Calculations with PBE+D3(BJ) in VASP were run to find the strain along [1-100] under uniaxial stress that brought the uniaxial stress of WMoS4 (R3m) to 1.7 GPa within 0.3 GPa. No runs could be made outside the settings -1.5, -0.75, +0.75 and +1.5 %.

A first calculation at -1.5 % returned -3.5 GPa.

It was known that more stretching needs more tensile stress. As the current value was too low, the search moved to +0.75 %, which gave 1.7 GPa. At +0.75 %, the value of 1.7 GPa was within tolerance, and the search ended after two runs.